At which thickness of a film with (11-20) faces does the minimum direct gap of Cd2Hg2Te3Se (R3m) reach 0.93 eV, within 0.05 eV? Calculations with r2SCAN in the unnamed code answer this. Calculations can be done at 4.6, 6.9, 9.3 and 11.6 Å and at no other setting.

The first run, at 4.6 Å, gives 1.81 eV. A value that is too high at the outermost setting leaves a single direction open. The search therefore continues with 9.3 Å and obtains 1.25 eV.

Since the last step fell short, the next run goes further, to 11.6 Å, and gives 0.91 eV. This meets the target. The setting 11.6 Å gives 0.91 eV, reached in three runs.